Using PBE in GPAW 26.7.0, we searched for the biaxial strain in the (001) plane giving a mean nearest-neighbour distance of 2.2569 Å for Ba2ZrPbO6 (Fm-3m), to within 0.0020 Å. The search was limited to the settings for which runs were possible, namely -3, -2, -1 and 0 %.

The search began at 0 %, with a result of 2.2860 Å.

The value was too high. Since stretching a crystal usually moves its atoms apart, the next run used -1 %, which gave 2.2708 Å.

A straight line through the last two runs reached the target at about -1.9 %. The nearest available setting was -2 %, which gave 2.2556 Å.

This met the target of 2.2569 Å within the tolerance after three runs in total.